**Change in volume per atom screening of silver-doped crystals**

We calculate the change in volume per atom of 11 silver-doped crystals one by one with SevenNet-l3i5+D3(BJ) in SevenNet 0.13.0 until one lands within 0.1 % of 3.6 %. For each candidate, the distance to the site's neighbours is known from earlier calculations and appears in the following table.

| candidate | crystal structure | defect | mean distance to neighbours (Å) |
|---|---|---|---|
| Cu2BrCl | P4_2cm | Ag-doped, cell of 32 atoms | 2.4738 |
| CaF2 | Pnma | Ag-doped, cell of 24 atoms | 2.3539 |
| GeO2 | P4_2/mnm | Ag-doped, cell of 24 atoms | 2.0392 |
| CdSnP2 | I-42d | Ag-doped, cell of 32 atoms | 2.5081 |
| Cd3TeSe2 | P6_3mc | Ag-doped, cell of 36 atoms | 2.6493 |
| Mg3SeS2 | P3m1 | Ag-doped, cell of 24 atoms | 2.5570 |
| Zn3P2 | P4_2/nmc | Ag-doped, cell of 40 atoms | 2.4744 |
| CuInS2 | I-42d | Ag-doped, cell of 32 atoms | 2.5002 |
| KMgAs | Pmmn | Ag-doped, −3% biaxial strain in the (100) plane, cell of 24 atoms | 2.7834 |
| Cd3Hg3Te4Se2 | P3m1 | Ag-doped, cell of 36 atoms | 2.7034 |
| MgZnO2 | Pmc2_1 | Ag-doped, cell of 32 atoms | 2.2687 |

The choice draws on earlier results for silver-doped crystals: where the distance to the site's neighbours is larger, the change in volume per atom is mostly smaller.

The first calculation, for Ag-doped Cu2BrCl, returns a change in volume per atom of 1.9 %. To raise the value, we pick a crystal with a smaller distance to the site's neighbours, Ag-doped MgZnO2 at 2.2687 Å. It gives 1.9 %. That is too low, so the next candidate has a smaller distance to the site's neighbours: Ag-doped GeO2, at 2.0392 Å. It gives 3.6 %. Ag-doped GeO2 meets the target with 3.6 %, after three runs.